### Finding the pressure for a set change in volume per atom in Si2GeN4 (Pm)

This entry finds the pressure at which the change in volume per atom of Si2GeN4 (Pm) reaches -0.64 %, within 0.09 %. Calculations with PBEsol in VASP supply each value. Only the settings 1.5, 3, 4.5 and 6 GPa are available for this search.

The initial setting is 6 GPa, and the result is -2.53 %.

The opening run takes the outermost setting and falls short of the target. No setting lies further out, so the next candidate is 3 GPa. It gives -1.30 %.

A straight line through the last two runs reaches the target at about 1.4 GPa. The nearest available setting is 1.5 GPa, and it gives -0.66 %.

This meets the target of -0.64 % within the tolerance, so no further run follows.

The table that follows collects the runs described above in chronological order.

| pressure (GPa) | change in volume (%) |
|---|---|
| 6 | -2.53 |
| 3 | -1.30 |
| 1.5 | -0.66 |